Calculations with PBEsol in the unnamed code are used to find the biaxial strain in the (001) plane at which the strain normal to the plane of MnCo2Si (Heusler) is 3.1 %, within 0.3 %. The set of settings at which runs are possible is limited to -2.4, -1.2, +1.2 and +2.4 %.

The first run, at −1.2 %, gives 1.4 %. The current value is too low. It is known that a crystal that is stretched in a plane usually gets thinner across it. The search therefore moves to −2.4 %, which yields 2.9 %. This value meets the target of 3.1 % within the tolerance, and no further run is needed.